The aim is to identify the biaxial strain in the (001) plane for which Zn3CdTe2S2 (P-4m2) exhibits a strain normal to the plane of -1.6 % within 0.2 %. The calculations employ PBE as implemented in VASP. In the present work, only the settings -1.6, -0.8, +0.8 and +1.6 % were accessible to calculation.

We begin at -1.6 %, which gives 1.9 %. The value obtained so far is too high. Since a crystal that is stretched in a plane usually gets thinner across it, the next run used +0.8 %, which gave -1.0 %. A linear estimate from the last two runs gives about +1.30 %. The nearest setting that can be used is +1.6 %, yielding -2.0 %. The search concludes without a suitable setting. Between the neighbouring settings +0.8 % and +1.6 % the result passes through the target of -1.6 %, yet neither value is within the tolerance. Of the two, +1.6 % comes closest, with -2.0 %, and a linear estimate places the target at roughly +1.28 %.